# Screening crystals that contain sulfur by minimum direct gap

Which of 12 crystals that contain sulfur has a minimum direct gap of 0.804 eV, within 0.090 eV? Each candidate is calculated in turn. The calculations use r2SCAN+rVV10 in VASP 6.6.1.

The table below shows the volume per atom for each candidate. These values come from earlier calculations.

| candidate | volume per atom (Å³) |
|---|---|
| W2TeS3 (Pmc2_1) | 20.09 |
| Na2AlGaS4 (I-4) | 22.08 |
| Al4Se3S (P3m1) | 24.18 |
| Pb4Se3S (P4/mmm) | 28.39 |
| In4Se3S (P3m1) | 28.81 |
| Sb4Te3S3 (Cm) | 28.98 |
| In4TeSe2S (P3m1) | 30.33 |
| MgPbS2 (P3m1) | 27.76 |
| Al2SeS (P-6m2) | 23.35 |
| W4TeS7 (R3m) | 19.39 |
| ZrHfSe2S2 (P-3m1) | 23.99 |
| Cd3Bi2S2Cl8 (C2/m) | 25.92 |

The candidates are crystals that contain sulfur. For such crystals that contain sulfur, earlier results link a larger volume per atom with a smaller minimum direct gap in most cases. The choice relies on this link. A first calculation for W4TeS7 gives 1.723 eV. The result is too high. Next comes Na2AlGaS4, with a larger volume per atom of 22.08 Å³. Its value is 3.776 eV. Against the rule of thumb, Na2AlGaS4 moved the value away from the target. The volume per atom does not settle everything. The search carries on. A larger volume per atom should lower the result, so we calculate In4TeSe2S, with 30.33 Å³, and find 0.736 eV. That is the crystal looked for. No further candidates are needed.